**Screening crystals that contain potassium for a given minimum direct gap**

The aim is to find, among 9 crystals that contain potassium, one whose minimum direct gap equals 1.9 eV within 0.1 eV. Candidates are calculated one at a time with r2SCAN, using the unnamed code.

The mean atomic mass, known beforehand for all candidates, is given in the table below.

| candidate | structure | mean atomic mass (u) |
|---|---|---|
| K2TiMoO6 | Amm2 | 31.8 |
| KLaTi2O6 | I-42m | 37.0 |
| K4CdAsP | R3m | 53.5 |
| K2TiAs2 | Ibam | 55.2 |
| K2O | antifluorite | 31.4 |
| KLaTi2O6 | Fm-3m | 37.0 |
| KLaZnH6 | P3m1 | 27.7 |
| K2Li2GeSe4 | Fddd | 53.4 |
| KSrCO3F | P-6m2 | 29.4 |

Earlier results for crystals that contain potassium show that those with a higher mean atomic mass mostly have a smaller minimum direct gap. This guides the choice of candidates.

We start with K2O, which gives 2.8 eV. The value is too high. We therefore turn to KLaTi2O6 (I-42m), whose mean atomic mass is higher at 37.0 u, and obtain 2.3 eV. This is above the target, so a crystal with a higher mean atomic mass is next: K2Li2GeSe4, with 53.4 u. It gives 1.9 eV. This matches the target of 1.9 eV, so the search ends with this crystal.